Finding the biaxial strain in the (001) plane that gives K2TaNbO6 (P4/mmm) a chosen minimum direct gap

For K2TaNbO6 (P4/mmm), the aim is a minimum direct gap of 3.874 eV, within 0.008 eV. The biaxial strain in the (001) plane is varied, and each setting is calculated with HSE06@PBE in GPAW 26.7.0. All calculations start from structures that had been relaxed with PBEsol. Calculations are available only at -1, 0, +1 and +2 %.

The search begins at 0 %, which yields 3.848 eV.

The target lies above this value. A second run at -1 % is needed to see which way the value moves. It returns 3.890 eV.

A linear interpolation between the results for -1 % and 0 % reaches the target of 3.874 eV at about -0.6 %. That point lies between two available settings. Neither of them meets the tolerance. The closest result is 3.890 eV, for -1 %.